Using the unnamed code with LDA, we search for the share of Zr replaced by Hf that brings the mean nearest-neighbour distance of ZrSnTe4 (single layer) to 2.8614 Å within 0.0009 Å. The accessible settings are restricted to 0, 25, 50, 75 and 100 %.

A first calculation at 75 % returns 2.8527 Å. This is too low, and one run does not show which direction raises it. A second run at 50 % gives 2.8565 Å. The last two results, joined by a straight line, meet the target at roughly 18 %. At 25 %, the nearest setting, the calculation yields 2.8618 Å. No further adjustment is required, as this result meets the tolerance.

Below, the runs appear in the order in which they were made.

```
share replaced (%),mean nearest-neighbour distance (Å)
75,2.8527
50,2.8565
25,2.8618
```